At which thickness of a film with (010) faces does the ionisation energy of AlGa3As2P2 (Cm) reach 5.28 eV, within 0.01 eV? We answer this with PBE calculations in ABINIT. Only the settings 4, 6, 8 and 9.9 Å are available, so the search is limited to these values.

The first run, at 8 Å, gives 5.26 eV. This falls short of the target. A second run at 9.9 Å shows how the value responds, giving 5.20 eV. This moved away from the target. We switch to the other side and run at 6 Å, which gives 5.28 eV. This is within the tolerance, so the search ends here.